Volume per atom among crystals of space group Pmmm that contain chlorine

Which of 14 crystals of space group Pmmm that contain chlorine has a volume per atom of 42.150 Å³, within 0.800 Å³? Candidates are calculated one after another with PET-OMat-S in UPET 0.3.1. The mean atomic mass of each candidate is already known:

```
candidate	mean atomic mass (u)
Cs2Sn2Br3Cl3	84.9
Rb2Sr2I3Cl3	83.3
CsSnI2Cl	108.2
Rb2Sn2I3Cl3	89.5
RbTl5BrCl5	113.7
NaZnHCl2	32.1
CsPbI2Cl	125.9
CsGeI2Cl	99.0
SrCaAsCl	59.5
Sc2PBr2Cl	52.7
CsCdI2Cl	106.9
Cs2SnPbI5Cl	126.2
Cs2SnPbICl5	89.6
CsSnIBrCl	98.8
```

Within crystals of space group Pmmm that contain chlorine, earlier results link a higher mean atomic mass to a larger volume per atom in most cases, which guides the choice of candidates.

CsSnI2Cl comes first. Its volume per atom is 44.078 Å³.

With the result too high, CsSnIBrCl is chosen for its lower mean atomic mass of 98.8 u. It returns 42.146 Å³.

That value meets the target of 42.150 Å³, so this crystal is the one looked for.